Search among crystals of space group I-42d for a given maximum zone-centre phonon frequency without LO shift

Goal: which of 8 crystals of space group I-42d has a maximum zone-centre phonon frequency without LO shift of 243 cm⁻¹, within 5 cm⁻¹? Maximum zone-centre phonon frequency without LO shift calculated one candidate at a time, with PBEsol in CP2K.

Each candidate already has a calculated volume per atom. The values are below.

| candidate | volume per atom (Å³) |
|---|---|
| Lu2SnTe | 39.06 |
| InAuS2 | 23.77 |
| GaAuS2 | 20.87 |
| Sc2SnTe | 35.25 |
| ZnSnAs2 | 25.85 |
| AlAgSe2 | 24.65 |
| InAgS2 | 24.16 |
| AlAgTe2 | 30.83 |

We pick using a trend seen before in crystals of space group I-42d. Those with a larger volume per atom mostly have a lower maximum zone-centre phonon frequency without LO shift. The trend is not assumed beyond crystals of space group I-42d.

First candidate: GaAuS2. Maximum zone-centre phonon frequency without LO shift: 346 cm⁻¹.

Over target, so larger volume per atom next. Candidate Sc2SnTe, volume per atom 35.25 Å³. Result: 229 cm⁻¹.

Too low a result points to a smaller volume per atom, and ZnSnAs2, at 25.85 Å³, is calculated next, yielding 241 cm⁻¹.

The crystal we looked for is found. The search ends.